Among 8 crystals that contain nitrogen, I searched for one with an effective hole mass of 0.74 mₑ, within 0.06 mₑ. The calculations used SCAN in GPAW 26.7.0, one candidate per run. The geometries come from an earlier relaxation with PBEsol. That is not the method behind the values here. Here is the band gap of each candidate, taken from earlier calculations.

```
candidate  structure  band gap (eV)
YAlN2           P3m1          2.228
TaNbN2          Imm2          0.569
Al3P2N          P3m1          0.479
ZnSiN2          P3m1          1.130
Al2GaBN4        P3m1          3.986
ScGaN2          P3m1          2.597
ScInN2            Pm          1.940
LiGe2N3       Cmc2_1          3.396
```

I went by a trend seen in earlier results for crystals that contain nitrogen. Those with a larger band gap mostly have a larger effective hole mass.

ScGaN2 came first. Its effective hole mass is 2.50 mₑ. Too high, so I picked Al3P2N, whose band gap is smaller at 0.479 eV. Its result is 0.39 mₑ. A straight line through the last two points suggests a band gap of about 0.830 eV. So I took TaNbN2, at 0.569 eV, the closest remaining match. That gives 0.17 mₑ. The rule of thumb doesn't hold for TaNbN2. Its result moved away from the target, so band gap is not the whole story. Since the result lies below the target, the next candidate has a larger band gap. It is ZnSiN2, at 1.130 eV, and it gives 0.72 mₑ. That matches the target of 0.74 mₑ. The search ends with this crystal, after four runs.